The question addressed is which shear strain between [001] and [010] gives SiGe (Cm) a band gap of 0.729 eV to within 0.006 eV. The answer comes from a series of SCAN calculations in VASP 6.6.1. Before these calculations, the crystal structures had been relaxed with a different method, PBEsol. Calculations are limited to a fixed set of settings, namely 0, +0.75, +1.5 and +2.25 %.

At +2.25 %, the starting point, the result is 0.598 eV. With the starting setting at the edge of what is available and its result below the target, the search can only proceed in one direction. It moves to +1.5 %, where the calculation returns 0.661 eV. Following a straight line through the previous two runs, the target should lie near +0.69 %. The nearest setting that can be used is +0.75 %, and it yields 0.716 eV.

The value approached the target but did not reach it, so the next run is made further along, at 0 %, giving 0.731 eV. This result lies within the tolerance around the target of 0.729 eV, so the search stops here after four runs. The runs, when interpolated, put the setting for exactly 0.729 eV at roughly +0.100 %.